**Finding the biaxial strain in its plane that gives CdPSe3 (single layer) a chosen minimum direct gap**

In this part I wanted to find out at which biaxial strain in its plane the minimum direct gap of CdPSe3 (single layer) reaches 1.54 eV, within 0.02 eV. To answer this I ran calculations with PBEsol in CP2K 2026.2. I could only run the calculations at 0, +1, +2 and +4 %.

I started at 0 % and got 1.61 eV.

Since I had started at one end of the range and the result was too high, I could only move in one direction. I chose +1 % next, and it gave 1.54 eV. Since this lies within the tolerance, I took it as the final result and stopped.